The question here is which biaxial strain in the (010) plane gives Li4TeO5 (P-1) a minimum direct gap of 5.71 eV, within 0.01 eV. I calculated it with PBE0@PBE in GPAW. Before these calculations, the structures had been relaxed with PBEsol. I have -4.5, -3, -1.5 and 0 % to choose from when setting up runs, and nothing in between.

Starting at -1.5 %, I get 5.66 eV. Since the result is too low and I could not yet tell which way to move, I tried -3 %: 5.71 eV. This meets the target of 5.71 eV within the tolerance, and I stopped after two runs.